At which biaxial strain in its plane does the mean nearest-neighbour distance of PbO (single layer) reach 2.349 Å, within 0.001 Å? Calculations with PBE in GPAW answer this. Calculations are available only at the following settings: -0.5, 0, +0.5 and +1 %.

At 0 %, the first calculation gives 2.344 Å. The value so far is too low. Since stretching a crystal usually moves its atoms apart, the next setting should lie on the side this indicates, so we try +1 %. It gives 2.353 Å. Taking the last two runs and joining them with a straight line, we expect the target at roughly +0.56 %. The closest available setting, +0.5 %, gives 2.349 Å. This is within the tolerance of the target, so the search ends here.